GeSnO4 (P2_1/c): which biaxial strain in the (001) plane gives a density of 6.612 g/cm³, to within 0.008 g/cm³? Calculations with PBEsol in VASP 6.6.1 should answer this. The available settings are -1, -0.5, 0, +0.5 and +1 %. No runs are possible between or beyond them.

Began at 0 % and got 6.572 g/cm³.

As the value is too low and stretching a crystal usually lowers its density, the search moves to -0.5 %. This gives 6.612 g/cm³. That meets the target of 6.612 g/cm³ within tolerance. No further runs needed.